### Screening crystals of space group P3m1 that contain phosphorus for a chosen elastic constant C13

Among 15 crystals of space group P3m1 that contain phosphorus, I searched for one with an elastic constant C13 within 5 GPa of 53 GPa, calculating the candidates one at a time with PET-OMat-S in UPET. I start from the formation energies obtained in earlier calculations, which the table below gives for each candidate.

| candidate | formation energy (eV/atom) |
|---|---|
| Al3BiSbP | -0.1295 |
| Al6PN5 | -1.1680 |
| Al2Ga6AsP7 | -0.4457 |
| Ta2WMoP4 | -0.7212 |
| In3SbPN | 0.1281 |
| Al2B2P3N | -0.4393 |
| GaBPN | -0.4238 |
| Al6As5P | -0.5002 |
| Ga3BiSbP | -0.0829 |
| In4Sb3P | -0.1005 |
| In3SbAsP | -0.1542 |
| ScAlP2 | -0.7404 |
| GaIn5P6 | -0.2421 |
| CoNiPI | 0.0079 |
| Ta2ReMoP4 | -0.6622 |

I relied on a trend seen in earlier results for crystals of space group P3m1 that contain phosphorus: where the formation energy is higher, the elastic constant C13 mostly falls.

1. My first calculation was for In4Sb3P. The result is 20 GPa.
2. Since the result is too low, the next candidate has a lower formation energy. I chose GaBPN (-0.4238 eV/atom), which gives 35 GPa.
3. The linear estimate from the last two results is a formation energy of about -0.8118 eV/atom. Among the remaining crystals, ScAlP2 with -0.7404 eV/atom is nearest, and its result is 56 GPa.

This crystal meets the target of 53 GPa, and I ended the search here.